The task is to find, among 13 crystals of three elements, a crystal with a Fermi velocity of 6.06 ×10⁵ m/s, within 0.10 ×10⁵ m/s. The Fermi velocity is computed for one candidate after another, using vdW-DF-cx in SIESTA. The geometries used here come from an earlier relaxation with PBEsol. For all candidates, the mean atomic mass is known in advance. The values are as follows.

| candidate | structure | mean atomic mass (u) |
|---|---|---|
| CoNiRu | P3m1 | 72.90 |
| FeCo2Ni | P4/mmm | 58.10 |
| ZrHfC | R3m | 93.91 |
| Co2RhMo | P3m1 | 79.18 |
| Ni2RhMo | P3m1 | 79.06 |
| CoRuSi2 | P4/mmm | 54.04 |
| Fe2CoNi | R-3m | 57.33 |
| LuPtSn2 | P4/mmm | 151.87 |
| ZrHfSi2 | Pmmm | 81.47 |
| PdGeO2 | R-3m | 52.76 |
| Co2RhIr | P3m1 | 103.25 |
| ScNi2Sn | Heusler | 70.26 |
| ScGaNi2 | Heusler | 58.02 |

Earlier results give us a guide for crystals of three elements. The mean atomic mass and the Fermi velocity mostly rise together in them. So a higher mean atomic mass points to a higher Fermi velocity.

The search begins with Fe2CoNi, which gives 2.28 ×10⁵ m/s.

The result falls short of the target. The next candidate should have a higher mean atomic mass. We take LuPtSn2, whose mean atomic mass is 151.87 u, and obtain 6.96 ×10⁵ m/s.

The result exceeds the target. The next candidate should have a lower mean atomic mass. We take Co2RhIr, whose mean atomic mass is 103.25 u, and obtain 3.51 ×10⁵ m/s.

Step one is to fix the range. By the search rule and the results so far, the mean atomic mass of the wanted crystal lies between 103.25 u and 151.87 u. Step two is to compare the untried candidates with this range. No candidate falls within it. The closest result stays with LuPtSn2, at 6.96 ×10⁵ m/s.